The search covers 12 crystals that contain tantalum, with the aim of finding a density of states near the Fermi level of 0.79 states/eV per atom (tolerance 0.04 states/eV per atom). Candidates were calculated one after another with r2SCAN in VASP. The calculations used crystal structures that had been relaxed with PBEsol.

Each candidate is listed below with its mean atomic mass, which was available before the search.

```
candidate	structure	mean atomic mass (u)
ZrTaRuN3	P-6	69
Li2TaNbS6	P4/m	48
TaC	P6_3mc	96
Ca2TiTaO6	I4/m	40
TiTaPb2O6	I4/m	74
TaPtSi	half-Heusler	135
ZrTaNb2N4	Pmm2	64
TaAl2Ni	I4/mmm	73
TaNbCo2Ru2	Imm2	99
Ta3NbC4	I4/mmm	85
TiTaSi2	Cmmm	71
TaCo2	cubic Laves	100
```

Within crystals that contain tantalum, earlier results link a higher mean atomic mass to a higher density of states near the Fermi level in most cases. The candidates were chosen on this basis.

The search starts with ZrTaRuN3, which gives 0.54 states/eV per atom. The value lies below the target. Ta3NbC4, whose mean atomic mass is higher at 85 u, was calculated next and gives 0.30 states/eV per atom. Against the rule of thumb, Ta3NbC4 lies further from the target. Other factors than the mean atomic mass evidently matter. The search continues. To raise the result, a candidate with a higher mean atomic mass was selected: TaPtSi, with 135 u. It gives 1.15 states/eV per atom. Since the value exceeds the target, TaCo2 was taken next because of its lower mean atomic mass of 100 u. The result is 0.79 states/eV per atom. This crystal meets the criterion, and the search stops here.